At which biaxial strain in the (11-20) plane does the volume per atom of Os (hcp) come to 14.437 Å³, within 0.030 Å³? Calculations with LDA in VASP are used to answer this. The available settings are limited to 0, +1, +2 and +3 %.

The search begins at 0 %, which gives 13.830 Å³. The next run uses +2 % and gives 14.227 Å³. It was chosen because the value so far is too low and stretching a crystal usually gives it more volume.

A straight line through the last two runs reaches the target at about +3.1 %. The nearest available setting is +3 %, which gives 14.435 Å³. The result lies close enough to the target of 14.437 Å³, so no further run is needed.